Setting the volume per atom of Nb3Sn (Cu3Au type) by adjusting the biaxial strain in the (111) plane

Here the goal is a volume per atom of 18.694 Å³ for Nb3Sn (Cu3Au type), within 0.020 Å³, and the setting to vary is biaxial strain in the (111) plane. All runs use PBE in VASP 6.6.1. Runs were only possible at -1.5, -1, -0.5 and 0 %, so the answer is limited to those points.

The first run, at −1 %, gives 18.584 Å³. Here the physics helps: stretching a crystal usually gives it more volume. With the current value too low, the search moves to −0.5 %, giving 18.693 Å³. Close enough: the result is within tolerance, and two runs were needed in total.